At which biaxial strain in the (0001) plane does the minimum direct gap of Ga4Se3S (P3m1) come to 2.06 eV, within 0.05 eV? This was answered with HSEsol calculations in VASP. All structures were taken from prior relaxations with PBE+D3(BJ). Runs were possible only at -2, -1, 0, +1 and +2 %.

The search started at 0 %, which gave 1.68 eV.

Since the result was too low and the direction was not yet known, a run at +2 % was added. It returned 1.20 eV.

From a straight line through the last two points, the target lay at about -1.6 %. A run at the nearest available setting, -2 %, returned 2.20 eV.

A straight line through the two latest runs gave about -1.4 % for the target, so the next run was at -1 %, the closest available. It gave 1.93 eV.

The target, 2.06 eV, was bracketed by -2 % and -1 % but not reached within the tolerance by either. Of the two, -1 % was closer and gave 1.93 eV. On a straight line between the results, the target fell at about -1.5 %.

For reference, each run is listed below in order of execution.

| strain (%) | minimum direct gap (eV) |
|---|---|
| 0 | 1.68 |
| 2 | 1.20 |
| -2 | 2.20 |
| -1 | 1.93 |